**Target mean nearest-neighbour distance of Ba2SrTi3O9 (Cmmm) and the corresponding share of Ti replaced by Hf**

For Ba2SrTi3O9 (Cmmm), the share of Ti replaced by Hf that brings the mean nearest-neighbour distance to 2.159 Å within 0.003 Å was sought through calculations with PBE in GPAW. Runs are restricted to the settings 0, 33.3, 66.7 and 100 %.

Initially, a value of 2.165 Å was obtained at 33.3 %. As the value was too high and the direction of change was not yet known, a second run was made at 0 %. It gave 2.158 Å. The target of 2.159 Å was thus met within the tolerance, and no further runs were made.